### A target minimum direct gap among crystals that contain lead

We look for a minimum direct gap of 4.01 eV, within 0.10 eV, among 13 crystals that contain lead. One crystal is calculated at a time. The method is G0W0@PBE, and the program is VASP. The structures used here come from an earlier relaxation with r2SCAN.

Below is the mean atomic mass of each candidate, known before the search.

| candidate | structure | mean atomic mass (u) |
|---|---|---|
| Ca2ZrPbO6 | Fm-3m | 47 |
| CaZr2PbO6 | Cmmm | 53 |
| PbTe | rock salt | 167 |
| ZnPbS2 | P-4m2 | 84 |
| Cs2PbCl6 | Fm-3m | 76 |
| HgPbSe2 | P3m1 | 141 |
| Sr2HfPbO6 | Fm-3m | 66 |
| BaSn2PbO6 | Amm2 | 68 |
| CaHf2PbO6 | Amm2 | 70 |
| ScNbPb2O6 | P4/mmm | 65 |
| TaPb2BiO6 | R-3 | 90 |
| BaHf2PbO6 | Pmm2 | 80 |
| CsPbI3 | cubic perovskite | 144 |

Among crystals that contain lead, a higher mean atomic mass usually goes with a smaller minimum direct gap. The search uses this to pick the next candidate.

The first candidate is CsPbI3. Its minimum direct gap comes out as 2.18 eV. The result is below the target. The next candidate should have a lower mean atomic mass. That is TaPb2BiO6, at 90 u, which gives 2.32 eV. The last result is too low. A lower mean atomic mass should help, so Ca2ZrPbO6 (47 u) is calculated. It gives 4.00 eV. This crystal is the one that was searched for.